# On the dependence of the volume per atom of SnSe2 (CdI2 type) on uniaxial strain along z

The aim is to find, by calculation with PBE+D3(BJ) in the unnamed code, the uniaxial strain along z for which the volume per atom of SnSe2 (CdI2 type) equals 25.3 Å³ within 0.1 Å³. Calculations are available at -3, -1, 0, +0.5, +2.5 and +3 % and at no other settings.

The first run, at 0 %, gives 25.6 Å³.

With the current result too high, the next step follows from the fact that stretching a crystal usually gives it more volume. That step is -1 %, and its value is 25.3 Å³. With this result inside the tolerance, the search stops here, having taken two runs.